# Finding the biaxial strain in the (0001) plane that gives SnS2 (CdI2 type) a chosen in-plane stress

For SnS2 (CdI2 type), the in-plane stress should reach 2.1 GPa, give or take 0.3 GPa. The setting varied is the biaxial strain in the (0001) plane, and each run uses MACE-MPA-0+D3(BJ) in MACE. Runs are available only at the following settings: -1.6, -0.8, +0.8 and +1.6 %.

A first run at -0.8 % yields -1.5 GPa. So far the result is too low. It is known that more stretching needs more tensile stress, which points the search toward +0.8 %. That run gives 1.4 GPa. Going the same way a bit further, the run at +1.6 % gives 2.7 GPa. No setting meets the tolerance. The target of 2.1 GPa lies between the results for +0.8 % and +1.6 %, but neither is close enough. The closest is +1.6 %, with 2.7 GPa. A straight line between the two results reaches 2.1 GPa at about +1.23 %.